Matching a target band gap within crystals of two elements

The question is which of 11 crystals of two elements reaches a band gap of 3.669 eV within 0.200 eV. Each candidate gets its own revPBE0 calculation in VASP 6.6.1. Before these calculations I relaxed the structures with r2SCAN.

Below are the candidates with their known mean atomic mass.

```
candidate    structure  mean atomic mass (u)
HfO2            Pca2_1                 70.16
ZrO2            Pca2_1                 41.07
AlO             I4/mmm                 21.49
HgTe       zinc blende                164.09
SiO2             Fd-3m                 20.03
InO             I4/mmm                 65.41
MgTe       zinc blende                 75.95
GaN           P4_2/mnm                 41.87
GaN          NiAs type                 41.87
GaN        zinc blende                 41.87
GaO             I4/mmm                 42.86
```

The choice is guided by earlier results for crystals of two elements, where a higher mean atomic mass has mostly come with a smaller band gap.

I start with AlO, which gives 4.470 eV. Too high, so I move to a higher mean atomic mass and pick GaN (P4_2/mnm) (41.87 u). The result is 3.922 eV. The last two results define a straight line that reaches the target at a mean atomic mass of about 51.28 u. Of the candidates not yet calculated, GaO (42.86 u) is closest, and its result is 3.548 eV. This is the crystal I was looking for.